The question here is which pressure gives Sc (hcp) a c-axis product of resistivity and mean free path of 5.02 ×10⁻¹⁶ Ω m², within 0.02 ×10⁻¹⁶ Ω m². I calculated it with PBE in Quantum ESPRESSO. The only settings available for runs are 0, 1.5, 3 and 4.5 GPa.

I began with 0 GPa and got 5.24 ×10⁻¹⁶ Ω m². Since the starting setting was already an extreme one and the result was too high, I could only move in one direction. The next run, with 1.5 GPa, gives 5.13 ×10⁻¹⁶ Ω m².

The linear estimate from the last two points is about 3.0 GPa. I ran the closest available setting, 3 GPa, and got 5.01 ×10⁻¹⁶ Ω m². That is within the tolerance, so the search ends here.